**Selection of crystals that contain zinc by formation energy**

The task is to identify which of 11 crystals that contain zinc has a formation energy of -0.64 eV/atom, within 0.03 eV/atom. The formation energy is calculated for one candidate at a time with PBEsol in GPAW 26.7.0.

The table below lists the known mean atomic mass for each candidate.

```
candidate           mean atomic mass (u)
ZnS (P4_2/mnm)                        49
Zn4SiSn3As8 (C2)                      78
ZnHg5BiAsP2 (Amm2)                   141
Mg3ZnCdTe5 (Pm)                       89
MgZn2Se3 (P3m1)                       65
Mg2Zn3HgTe6 (P3m1)                   101
ZnCu3O4 (Pmmm)                        40
MgZn2Hg (Heusler)                     89
ZnPt3 (Cu3Au type)                   163
Mg5ZnO6 (P-3m1)                       24
Zn3HgTe4 (Amm2)                      113
```

For crystals that contain zinc, earlier results indicate that the formation energy is mostly higher where the mean atomic mass is higher. This trend is used to select the next candidate.

The initial candidate is ZnPt3, which gives -0.32 eV/atom. With the result too high, a candidate with a lower mean atomic mass is selected, namely ZnHg5BiAsP2 at 141 u. It yields 0.16 eV/atom. The value for ZnHg5BiAsP2 departs from the target in the direction opposite to that expected. Factors other than the mean atomic mass are therefore involved. The search is continued. To lower the result, the next crystal has a lower mean atomic mass: Mg3ZnCdTe5, at 89 u. Its calculation gives -0.63 eV/atom. This is the crystal that was sought, and the search ends.